AlCo (CsCl type): finding the share of Co replaced by Ni that gives the wanted density

This entry records a search over share of Co replaced by Ni for AlCo (CsCl type). The target is a density of 6.081 g/cm³, within 0.010 g/cm³, and each run is a PET-OMat-S calculation in UPET 0.3.1. The available runs cover 0, 25, 50, 75 and 100 % and nothing in between.

The first run, at 100 %, gives 5.920 g/cm³. My first run used a setting at one end of the available range, and the value came out too low. That left only the settings on one side. I ran 75 % next, and it gave 5.960 g/cm³. The value moved toward the target but not enough, so I try 50 %, further along. It gives 6.014 g/cm³. The linear estimate from the last two points is 19 %. I take 25 % as the nearest available setting. It gives 6.080 g/cm³. This result meets the target within the tolerance, and four runs were enough.